The question here is what pressure brings the volume per atom of NdZn2Si2 (I4/mmm) to 16.0 Å³, to within 0.1 Å³. Calculations with PBEsol in VASP answer it. The runs are limited to the following settings: 0, 2, 4 and 8 GPa.

First run at 2 GPa: 16.9 Å³. The value so far is too high. Since pressure lowers the volume per atom, the next run goes to 4 GPa, which gives 16.6 Å³. Drawing a straight line through the last two results puts the target near 8.0 GPa. I ran the nearest setting, 8 GPa, and got 16.0 Å³. That meets the target of 16.0 Å³ within the tolerance. The search is finished.